The aim is to identify, among 11 crystals that contain bismuth, a crystal with a volume per atom of 12.1 Å³ within 0.6 Å³, calculating the volume per atom of one candidate after another with vdW-DF-cx in SIESTA 5.4.2.

The candidates are listed below together with their known mean atomic mass.

```
candidate           mean atomic mass (u)
Bi2Se2O (P4/nmm)                     118
InAg9AuBi (Pm)                       124
AuPd2Bi (Heusler)                    155
BiAsSe2 (P3m1)                       110
KSrHfBiO6 (F-43m)                     61
ScAlBi2O6 (P4/mmm)                    59
Li2CuBi (Heusler)                     72
HgBi3 (I4/mmm)                       207
LaBiS2O (P4/nmm)                      86
SnBiSbTe4 (R3m)                      137
SrBi2O6 (P-31m)                       67
```

Earlier results for crystals that contain bismuth show that those with a higher mean atomic mass mostly have a larger volume per atom, and this guides the choice of candidates. The search opens with InAg9AuBi, for which the result is 18.5 Å³. Since the result lies above the target, the next candidate should have a lower mean atomic mass. The crystal LaBiS2O, with 86 u, gives 22.7 Å³. For LaBiS2O the result departed from the target against expectation, showing that the mean atomic mass is only part of the picture. The search carries on from here. To bring the result down, a crystal with a lower mean atomic mass is needed, and ScAlBi2O6, with a mean atomic mass of 59 u, gives 11.9 Å³. With this the result falls inside the tolerance, which identifies the crystal that was looked for.